Target: a density of 5.935 g/cm³, within 0.300 g/cm³. Candidates: 11 crystals that contain niobium. Method: PBEsol in VASP, one candidate per run.

The mean atomic mass of each candidate is already known and is listed below.

| candidate | mean atomic mass (u) |
|---|---|
| Ta3Nb (P4/mmm) | 158.9 |
| TiNbO4 (Pnc2) | 34.1 |
| NbCu3S4 (P-43m) | 51.5 |
| NbWC2 (Pmm2) | 75.2 |
| TiTaNbN3 (P-62m) | 60.6 |
| Nb3AlCuMo3 (R3) | 82.1 |
| ZrHfNbGeO8 (Pm) | 46.9 |
| ScNbGe2Te2 (P4mm) | 89.7 |
| Nb4Zn2Al6AgSi3 (Pmm2) | 53.5 |
| TaNb4VN6 (P-62m) | 57.3 |
| HfTi2NbO8 (Pmmm) | 41.3 |

Earlier results show that densities of crystals that contain niobium mostly rise with their mean atomic masses. The choice of candidates follows this.

First run: Nb3AlCuMo3, with a density of 8.753 g/cm³. Too high. Moving to a lower mean atomic mass, the next run is Nb4Zn2Al6AgSi3 (mean atomic mass 53.5 u), with a result of 5.808 g/cm³. With this result the target of 5.935 g/cm³ is met. This is the crystal sought.